Finding the right pressure for a chosen mean nearest-neighbour distance in GaInO3 (I4/mcm)

At which pressure does the mean nearest-neighbour distance of GaInO3 (I4/mcm) reach 2.003 Å, within 0.002 Å? Calculations with PBE in VASP can answer this. Runs were possible at a fixed set of settings only. These were 0, 3, 6, 9 and 12 GPa.

The first run is at 0 GPa. It gives 2.014 Å.

The search tries 3 GPa next and gets 2.003 Å. The reason for this choice is simple. The value was too high, and pressure usually brings the atoms closer together.

That is within the tolerance, and the search ends.